The goal is a band gap of 1.5 eV for GaInS2 (R3m), give or take 0.1 eV. The question is what number of layers gets there. We use r2SCAN+D4 calculations in VASP to find out. These calculations start from structures that were already relaxed with PBE+D3(BJ). Runs were possible at a fixed set of settings only. These were 1, 2, 3 and 4 layers.

The first run is at 1 layer. It gives 2.5 eV. A value that is too high at an end of the range leaves just one direction to go. So the search moves to 2 layers. This run gives 1.9 eV. The value moved toward the target but stopped short. The next run, at 3 layers, gives 1.5 eV. The target is reached, and the search ends after three runs.